## Finding a crystal with a target mean nearest-neighbour distance among crystals that contain selenium

We search 12 crystals that contain selenium for a mean nearest-neighbour distance of 2.528 Å, allowing 0.010 Å. The mean nearest-neighbour distance of each candidate is computed separately with optB88-vdW in SIESTA 5.4.2. For every candidate, the mean atomic mass is known beforehand and given below.

```
candidate,structure,mean atomic mass (u)
Mn2TeSe,P-6m2,79
Ga2TeSe,Cm,87
Cd4Te2SeS,P3m1,102
Zn2SeS,Ima2,60
Sn4Se3S,Pmm2,93
PdBiSe,P2_13,131
TaPtSe4,P-3m1,115
Li2ZnSnSe4,I-4,64
Ga4Se3S,P3m1,68
Li6SeS2,I4/mmm,21
W2Se3S,Pmn2_1,106
Al4Se3S,P3m1,47
```

The choice is guided by earlier results for crystals that contain selenium: where the mean atomic mass is higher, the mean nearest-neighbour distance is mostly larger as well. The first result, for Ga2TeSe, is 2.541 Å. This is too high, so the next candidate has a lower mean atomic mass: Mn2TeSe, with 79 u. It gives 2.750 Å. Contrary to the rule of thumb, the result for Mn2TeSe is further from the target. So the mean atomic mass does not fully determine the outcome. The search goes on. To bring the value down, the next candidate has a lower mean atomic mass. This is Li6SeS2 at 21 u, giving 2.519 Å. With this, the crystal that was looked for is found.